**Finding the biaxial strain in the (110) plane that gives Sr2TiNbO6 (P4/mmm) a chosen volume per atom**

The volume per atom of Sr2TiNbO6 (P4/mmm) should come to 12.394 Å³, within 0.050 Å³. The question is which biaxial strain in the (110) plane achieves this. Runs with PET-OMAD-S in UPET 0.3.1 are used to find out. Settings are fixed in advance. They are -3, -1.5, 0, +1.5 and +3 %, and runs are possible at these only.

A first calculation at -1.5 % gives 12.185 Å³. So far the result is too low. Since stretching a crystal usually gives it more volume, the search moves to 0 %. That run gives 12.417 Å³. The target is met. The search ends here, after two runs.